Which of 10 crystals that contain potassium has a band gap of 5.77 eV, within 0.20 eV? We calculate the band gap for one candidate at a time. Each run uses PBEsol in VASP. For all candidates, the mean atomic mass is known in advance. It is listed below.

```
candidate     structure  mean atomic mass (u)
KNaBr2             R-3m                 55.47
KCl         zinc blende                 37.27
KSnBr5               P1                 79.62
KBr                  Cm                 59.50
KAg4Br           I4/mcm                 91.75
KSi2Sb3           P-3m1                 76.76
KI                   Cm                 83.00
K2PtC6N6          P-31m                 28.63
KI          zinc blende                 83.00
K2Br       antifluorite                 52.70
```

Earlier results for crystals that contain potassium show a trend. Those with a higher mean atomic mass mostly have a smaller band gap. We use this to choose the next candidate.

We begin with KBr, which gives 4.28 eV. The last result is too low. We therefore try K2Br, whose mean atomic mass of 52.70 u is lower. This gives 0.00 eV. The value for K2Br is further from the target than before. The mean atomic mass alone does not decide the outcome. We keep searching. We are below the target. Next is K2PtC6N6, with a lower mean atomic mass of 28.63 u. Its result is 5.67 eV. The value agrees with 5.77 eV within the tolerance. So this crystal is the one we wanted.